At which pressure does the density of SiGe (P3m1) hit 3.914 g/cm³, within 0.009 g/cm³? We find out by running MACE-MPA-0 calculations in MACE. The choice is restricted to the settings we can actually run, which are 0, 1, 2 and 4 GPa.

Starting point: 0 GPa, which gives 3.839 g/cm³. So far the result is too low. We know that pressure raises the density, so that points to 1 GPa as the next setting. It gives 3.887 g/cm³.

The straight line through the two most recent runs hits the target around 1.6 GPa. At 2 GPa, the nearest available setting, we get 3.932 g/cm³. Bottom line: no available setting meets the tolerance. The results for neighbours 1 GPa and 2 GPa sit on either side of 3.914 g/cm³. The nearer one is 2 GPa, at 3.932 g/cm³, and a straight-line fit between the two reaches the target at about 1.6 GPa.